AlGa2As3 (I-4m2): choosing the biaxial strain in the (001) plane to reach a target strain normal to the plane

The target is a strain normal to the plane of -1.0 % for AlGa2As3 (I-4m2), with a tolerance of 0.2 %. We vary the biaxial strain in the (001) plane and calculate each setting with PBEsol in VASP 6.6.1. We can run the calculation at -2.4, -1.2, +1.2 and +2.4 %, and at no other setting.

The first run, at +2.4 %, gives -2.3 %. The result so far is too low, and a crystal that is stretched in a plane usually gets thinner across it. On that basis the search continues with +1.2 %, which returns -1.1 %. With this result inside the tolerance, the search is complete. It took two runs in total.